Among 12 crystals that contain germanium, the aim was to find one whose shear modulus is 30.0 GPa, give or take 4.0 GPa. Each candidate was calculated in turn with PET-OMat-S, using UPET.

The candidates' volumes per atom, from calculations done earlier, are set out in this table:

```
candidate            volume per atom (Å³)
Na3LiGe8N12 (Cm)                   12.335
Cd2GeSnAs4 (Aem2)                  28.202
V2Si3Ge (C2)                       13.308
Ge2SnPb (P3m1)                     31.724
Co6SiGe2 (P-6)                     11.503
Ti2V2Si3Ge (Pm)                    14.384
TaNiGe (P6_3mc)                    14.605
Ge3N4 (Fd-3m)                      10.238
PdIrGe2 (P2_1)                     15.486
Zn3SiGe2C3S3 (P31c)                15.126
Sc4Au4Ge3Sn (P-43m)                21.291
La2Zn6Ge2Sn (Amm2)                 20.628
```

Earlier results for crystals that contain germanium show that those with a larger volume per atom mostly have a lower shear modulus, and I used that to guide the choice. I started with Zn3SiGe2C3S3, which came out at 71.5 GPa. That is too high, so the next candidate had a larger volume per atom: Sc4Au4Ge3Sn, at 21.291 Å³. It gave 35.9 GPa. Since the result is above the target, I picked Cd2GeSnAs4, whose volume per atom is larger, at 28.202 Å³. It came out at 21.9 GPa. No luck, I'm sorry to say. The search is done, and whilst the results and the guiding rule suggest a volume per atom somewhere from 21.291 Å³ to 28.202 Å³, there isn't an untried candidate within those bounds. Of everything tested, Sc4Au4Ge3Sn came nearest, at 35.9 GPa.